### SiGe (Pmm2): mean nearest-neighbour distance against biaxial strain in the (001) plane

This search varies the biaxial strain in the (001) plane for SiGe (Pmm2). The target is a mean nearest-neighbour distance of 2.467 Å, give or take 0.001 Å. The calculations use GFN1-xTB in tblite. Calculations can be done for 0, +0.8, +1.6 and +2.4 % and for no other setting.

The search begins with a run at 0 %, which gives 2.454 Å.

So far the result is too low. Since stretching a crystal usually moves its atoms apart, the next run uses +1.6 %. The result is 2.467 Å. This is within the tolerance of the target, 2.467 Å. The search ends here, after two runs.